Log: screening crystals of space group P-43m that contain lead by Debye temperature

Goal: among 8 crystals of space group P-43m that contain lead, one with a Debye temperature of 325.7 K, within 10.0 K. I run PBEsol in VASP on the candidates one after the other. The volume per atom for every candidate is known from previous runs. Here they are:

```
candidate    volume per atom (Å³)
Ti4Pt4SnPb3                  20.2
Hg3PbTe4                     37.6
Hg3PbSe4                     31.3
Nb4Co4SnPb3                  17.6
Nb4Co4Sn3Pb                  17.2
Ti4Pt4Sn3Pb                  19.7
Mg3PbSe4                     29.1
Cd3PbTe4                     37.2
```

I go by a trend among crystals of space group P-43m that contain lead: a larger volume per atom usually comes with a lower Debye temperature. For Ti4Pt4Sn3Pb, the first candidate, the result is 284.1 K. Too low. I moved to Nb4Co4Sn3Pb, whose volume per atom is smaller (17.2 Å³), and got 374.8 K. The linear estimate from the last two results is a volume per atom of about 18.6 Å³. The closest remaining candidate is Nb4Co4SnPb3, at 17.6 Å³, which gives 331.3 K. This is within tolerance, so the search ends here after three runs.